On the biaxial strain in the (10-10) plane required for a prescribed maximum zone-centre phonon frequency without LO shift of ScGaN2 (R-3m)

For ScGaN2 (R-3m), the biaxial strain in the (10-10) plane is sought that yields a maximum zone-centre phonon frequency without LO shift of 614.9 cm⁻¹, with a tolerance of 0.6 cm⁻¹. Answers are obtained from PBE calculations carried out with VASP 6.6.1. The available runs are restricted to settings of -0.5, 0, +0.5 and +1 %.

An initial calculation at 0 % yields 619.6 cm⁻¹. The value lies above the target. To establish the direction of change, a second run at +0.5 % is made, giving 615.2 cm⁻¹. This value lies within the tolerance, and the search therefore ends after two runs.